Goal: a volume per atom of 13.011 Å³ for Ba2SrTi3O9 (Pmm2), within 0.010 Å³, by varying the strain along [001] under uniaxial stress. All runs use PBE in VASP 6.6.1. Each run must use one of the following settings: -3.6, -2.4, -1.2 and 0 %.

The first run, at 0 %, gives 13.101 Å³.

So far the value is too high. Given that stretching a crystal usually gives it more volume, -1.2 % is run next and produces 13.013 Å³.

The tolerance is met, which completes the search after two runs.